Screening crystals of 5 elements for a given band gap

Using HSE06 in VASP, we calculate the band gap of 10 crystals of 5 elements one by one until a value of 0.72 eV, within 0.10 eV, is found. The geometries entering these calculations had been relaxed with PBE. The table below gives the known mean atomic mass for every candidate.

| candidate | mean atomic mass (u) |
|---|---|
| NaZrTiBiO6 (Cm) | 46.7 |
| NaLiTaNbO6 (R3) | 40.0 |
| CaTi2PbSO5 (Amm2) | 45.5 |
| MgZnCd6Se5S3 (Cm) | 78.4 |
| KMg2Zn2AsO3 (Amm2) | 37.9 |
| MgCdHg2Te3S (Pmm2) | 119.1 |
| BaSrHfPbO6 (Pmm2) | 70.7 |
| Hf4SiGeSn2O16 (Pmmm) | 54.5 |
| Ge6Sn3Te3Se2S4 (Cm) | 81.2 |
| CsK3Cd2Hg2Sb4 (Pm) | 113.6 |

The choice of candidates follows a trend from earlier results for crystals of 5 elements: a higher mean atomic mass mostly comes with a smaller band gap.

The calculation begins with MgZnCd6Se5S3 and yields 1.83 eV.

The value is too high. We therefore turn to CsK3Cd2Hg2Sb4, whose mean atomic mass is higher at 113.6 u, and obtain 0.17 eV.

Being below the target, the result calls for a lower mean atomic mass. The next candidate, Ge6Sn3Te3Se2S4 at 81.2 u, gives 0.66 eV.

This crystal is therefore the one sought, found after three runs.